This section seeks, among 10 crystals with the spinel structure, one whose longitudinal speed of sound is 4.6 km/s within 0.1 km/s. Each candidate is calculated in turn with PBEsol in the unnamed code.

Already known for all candidates, the mean atomic mass is collected in the table below.

```
candidate  mean atomic mass (u)
In2FeS4                   59.10
ZnGa2O4                   38.40
Ga2CuO4                   38.14
Al2CuO4                   25.93
TiFe2O4                   31.94
CaIn2O4                   47.67
Cr2CdSe4                  76.04
ZnIn2O4                   51.29
ZnIn2S4                   60.47
In2CuO4                   51.03
```

Among crystals with the spinel structure, a higher mean atomic mass has mostly gone with a lower longitudinal speed of sound in earlier results, and the choice of candidates follows this.

1. With TiFe2O4 as the first candidate, the result is 7.2 km/s.
2. With the value too high, ZnIn2S4 follows, having a higher mean atomic mass of 60.47 u. It gives 5.0 km/s.
3. The result is too high, so the next candidate should have a higher mean atomic mass: Cr2CdSe4, at 76.04 u, which gives 4.4 km/s.

Taken together, the three runs narrow the expected mean atomic mass of the wanted crystal to the range between 60.47 u and 76.04 u, with 4.6 km/s as the aim. None of the candidates not yet tried lies in that range, so the search stops here. The closest value obtained was 4.4 km/s, for Cr2CdSe4.